The task here is to pick out, from 12 crystals of three elements, one with a density of 21.203 g/cm³ to within 0.500 g/cm³. The density is calculated one crystal after another, using PBEsol in the unnamed code. The candidates, with their mean atomic mass, which is known already:

```
candidate,structure,mean atomic mass (u)
Ca3SiO,Pm-3m,32.86
TaW2C3,P-6m2,97.44
Sc6AsN5,P31m,34.56
Si4SnC5,R3m,29.11
PtIrW2,Pmm2,188.75
Nb4CN2,I4/mmm,58.81
AlGa4Co5,P4/mmm,60.05
TaNbB2,P-6m2,73.87
BaPdS3,P6_3/mmc,67.99
CuInS2,R3m,60.62
AlCuSn,Ima2,69.75
In6PN5,P3m1,65.83
```

Past results on crystals of three elements point one way. A higher mean atomic mass usually comes with a higher density, and that helps decide what to try.

First candidate: TaW2C3. Its density comes out at 15.269 g/cm³. Too low. Going to a higher mean atomic mass, I picked PtIrW2 (188.75 u), which gives 21.095 g/cm³. That matches the target of 21.203 g/cm³, and the search is done after two runs.